Calculations with PBEsol in Quantum ESPRESSO 7.5 are used to find out at which pressure the lattice parameter b of Ba2Sc4ZrHfO12 (Pm) equals 8.061 Å, to within 0.010 Å. Runs are available only at the following settings: 0, 4, 8 and 16 GPa.

A first run is made at 0 GPa. It gives 8.186 Å. Because pressure usually shortens the lattice parameters, and the value so far is too high, the workflow moves to 4 GPa. This run gives 8.120 Å. From the last two runs, a linear estimate puts the target at about 7.6 GPa. The run is made at 8 GPa, the nearest available setting, and gives 8.063 Å. That is close enough to the target of 8.061 Å, and the search stops after three runs.